This search looks for a mean nearest-neighbour distance of 2.622 Å, within 0.040 Å, among 15 crystals that contain calcium, calculating one candidate at a time with PBEsol in GPAW 26.7.0. The mean atomic mass is already known for every candidate:

```
candidate,mean atomic mass (u)
CaCeFe2O6 (R32),39
BaCaCu2Si2 (Pmm2),60
NaCaLaBr6 (P312),76
BaCaAu2Si2 (Pmm2),105
CaAuSb (half-Heusler),120
CaZn2Ga2 (P4/nmm),62
CaMgSnPBr3 (Pmmm),65
SrCa3O4 (C2/m),34
SrCaH4 (P4/mmm),22
CaAlPO (P6_3mc),29
Ca4As2O (I4/mmm),47
Ca3BiCl3 (Pm-3m),62
BaCaAg2Si2 (Pmm2),75
CaFePbBiO6 (F-43m),61
Sr4Ca4Ge3Sn (Pm),71
```

Within crystals that contain calcium, earlier results indicate that the mean nearest-neighbour distance is mostly larger where the mean atomic mass is higher. This guides which candidate comes next.

First calculated is NaCaLaBr6: 2.903 Å. A lower mean atomic mass should lower the result, so BaCaCu2Si2 (60 u) follows and gives 2.630 Å. This crystal is the one sought, and the search ends.